Finding the biaxial strain in the (0001) plane that gives HfCu2P2 (P-3m1) a target mean nearest-neighbour distance

For HfCu2P2 (P-3m1), the biaxial strain in the (0001) plane is varied until the mean nearest-neighbour distance reaches 2.344 Å within 0.001 Å. All runs use TM in VASP. The workflow accepts -1.5, -1, -0.5 and 0 % as settings and no others.

The first run, at 0 %, gives 2.352 Å. The result is too high, and because stretching a crystal usually moves its atoms apart, the search moves to −1 %. This run gives 2.340 Å. From the last two runs, a linear estimate places the target at about −0.67 %. At −0.5 %, the nearest setting available, the result is 2.346 Å. Between −1 % and −0.5 % the result passes the target of 2.344 Å, but both values stay outside the tolerance and no further setting is available. The best result is 2.346 Å, at −0.5 %. A straight line through the two results reaches the target at about −0.67 %.